### Searching crystals that contain oxygen for a given minimum direct gap

The question was which of 8 crystals that contain oxygen has a minimum direct gap of 2.92 eV, within 0.10 eV. I calculated the minimum direct gap one candidate at a time with PBE in VASP.

I have listed the formation energy for every candidate below, as known from earlier calculations.

<table>
<tr><th>candidate</th><th>structure</th><th>formation energy (eV/atom)</th></tr>
<tr><td>NaLi7O4</td><td>R-3m</td><td>-1.512</td></tr>
<tr><td>Sr2PdO3</td><td>Immm</td><td>-2.068</td></tr>
<tr><td>ScCuSO</td><td>Pmm2</td><td>-1.665</td></tr>
<tr><td>AlTlSiO4</td><td>P6_3</td><td>-2.508</td></tr>
<tr><td>SrHgTeO</td><td>Cmcm</td><td>-1.061</td></tr>
<tr><td>Li7AgO4</td><td>P-43m</td><td>-1.535</td></tr>
<tr><td>Sc2SiSnO7</td><td>Cm</td><td>-2.767</td></tr>
<tr><td>Ba2VSbO6</td><td>Amm2</td><td>-2.400</td></tr>
</table>

For crystals that contain oxygen, previous results suggest that the formation energy and the minimum direct gap mostly move in opposite directions. Candidates with a higher formation energy should therefore have a smaller minimum direct gap, and I chose on that basis.

The first candidate was ScCuSO, and its minimum direct gap came out as 0.48 eV. With the result too low, AlTlSiO4 came next because of its lower formation energy (-2.508 eV/atom). It gave 4.31 eV. A linear estimate from the last two results gives a formation energy of about -2.202 eV/atom. The nearest candidate still left was Sr2PdO3 (-2.068 eV/atom), which gave 0.48 eV. A straight line through the last two results puts the target at a formation energy of about -2.348 eV/atom. Of the candidates left, Ba2VSbO6 comes nearest (-2.400 eV/atom), and it gave 2.93 eV. That matches the target of 2.92 eV, so the search among the crystals ended here after four runs.